We searched 10 crystals of the CsCl type for one with a maximum atomic spin moment of 3.75 μB, within 0.10 μB. Each candidate was calculated in turn with AM05 in Quantum ESPRESSO.

Earlier calculations give the mean nearest-neighbour distance of every candidate. These values are listed below.

| candidate | mean nearest-neighbour distance (Å) |
|---|---|
| TiCo | 2.537 |
| FeRh | 2.565 |
| MnAu | 2.714 |
| MnHg | 2.800 |
| FeCo | 2.419 |
| MnZn | 2.536 |
| CoPt | 2.565 |
| VFe | 2.453 |
| AlFe | 2.459 |
| MnPd | 2.655 |

Among crystals of the CsCl type, a larger mean nearest-neighbour distance mostly goes with a larger maximum atomic spin moment, according to earlier results. This trend guided the search. The first candidate is CoPt. Its maximum atomic spin moment is 1.97 μB. The result falls short of the target. MnAu, with its larger mean nearest-neighbour distance of 2.714 Å, gives 3.74 μB. The result is within the tolerance, so the search ends with this crystal after two runs.